The task is to find, among 8 crystals of the CsCl type, one whose maximum zone-centre phonon frequency without LO shift is 214.02 cm⁻¹ within 4.00 cm⁻¹. The maximum zone-centre phonon frequency without LO shift comes from rVV10 calculations in VASP, run for one candidate at a time.

Earlier calculations already provide the volume per atom of all candidates:

| candidate | volume per atom (Å³) |
|---|---|
| NbRu | 16.35 |
| YZn | 23.03 |
| TaNb | 18.62 |
| TiNb | 17.66 |
| MgAg | 18.61 |
| NbW | 17.38 |
| NbV | 16.11 |
| MgPd | 16.37 |

The choice follows a trend seen in earlier results for crystals of the CsCl type: those with a larger volume per atom mostly have a lower maximum zone-centre phonon frequency without LO shift.

1. First up is NbW. Its maximum zone-centre phonon frequency without LO shift comes out at 228.97 cm⁻¹.
2. That is too high, so the next pick has a larger volume per atom: MgAg, with 18.61 Å³. It gives 196.15 cm⁻¹.
3. The straight line through the two most recent results crosses the target at a volume per atom of about 17.94 Å³. TiNb, at 17.66 Å³, is the closest candidate left and gives 216.34 cm⁻¹.

That is within the tolerance, so this crystal is the one being looked for.